Finding the share of B replaced by In at which BN (zinc blende) reaches a given Poisson's ratio

We seek the share of B replaced by In at which BN (zinc blende) has a Poisson's ratio of 0.145. A deviation of 0.009 is accepted. The Poisson's ratio is calculated with PET-OMAD-S, using UPET. Only the settings 0, 25, 50, 75 and 100 % can be computed. Values between them are not available.

The search starts at 25 %, which gives 0.257. This is too high. One run does not show which way to go. A second run is therefore made at 75 %. It gives 0.285. The last step went the wrong way. The next run is at 0 %, on the other side. It gives 0.146. This is within the tolerance. No further run is needed.